Selection from crystals of 5 elements by band gap

Among 13 crystals of 5 elements, a crystal with a band gap of 0.45 eV, within 0.10 eV, was sought. The band gap was calculated for one candidate at a time with PBEsol in VASP.

Each candidate is listed below with its mean atomic mass, which was available before the search.

| candidate | structure | mean atomic mass (u) |
|---|---|---|
| KCrSbAsS7 | P1 | 46.56 |
| Y4Sc2GaInN8 | Cm | 46.38 |
| AlGaIn2Bi2As2 | Pmm2 | 111.77 |
| BaSrHfPbO6 | Pmmm | 70.66 |
| BaSrHf2Pd4Bi4 | R3m | 153.63 |
| Y2Sc4GaInN8 | Pm | 40.89 |
| Cd2Ge2Bi2AsP | C2 | 111.74 |
| LaScTiBiO6 | R3 | 53.67 |
| ZrCdAu6SeS5 | P1 | 116.05 |
| ZrHfTiGeO8 | I-4 | 43.18 |
| Al2Ga2SbAsP2 | C2 | 56.51 |
| KBaNaSnO4 | P-1 | 47.77 |
| Zn2Al2GaInO8 | C2/m | 35.52 |

Within crystals of 5 elements, earlier results link a higher mean atomic mass to a smaller band gap in most cases. The candidates were chosen on this basis. The first candidate is BaSrHfPbO6, with a band gap of 1.68 eV. Since the value exceeds the target, ZrCdAu6SeS5 was taken next because of its higher mean atomic mass of 116.05 u. The result is 0.47 eV. This crystal meets the criterion, and the search stops here.